Task: find the strain along [111] under uniaxial stress at which the minimum direct gap of Ba2ZrPbO6 (Fm-3m) reaches 1.913 eV, within 0.004 eV. Calculations with vdW-DF-C09 in SIESTA 5.4.2. Runs are available only at -1, -0.5, 0, +0.5 and +1 %.

Start at 0 %. Result: 1.960 eV.

Above target, direction unknown from one point. Second run at −0.5 % gives 1.981 eV.

A line through the last two results gives about +1.12 %. Nearest setting is +1 %, result 1.913 eV.

This is within the tolerance around the target of 1.913 eV, so the search ends here after three runs.